The aim here is to find the biaxial strain in the (001) plane that gives SiO2 (rutile) a volume per atom of 7.86 Å³, within 0.02 Å³. I ran the calculations with PBE in VASP. The settings are limited to -1.5, -0.75, 0, +0.75 and +1.5 %, so any run has to use one of them.

At 0 %, the first run gave 8.05 Å³. At this point the result was too high. It is known that stretching a crystal usually gives it more volume, and that told me which side to search on. The next setting was -1.5 %, with a result of 7.87 Å³. Since this lies within the tolerance, no further runs were needed. The search took two runs in total.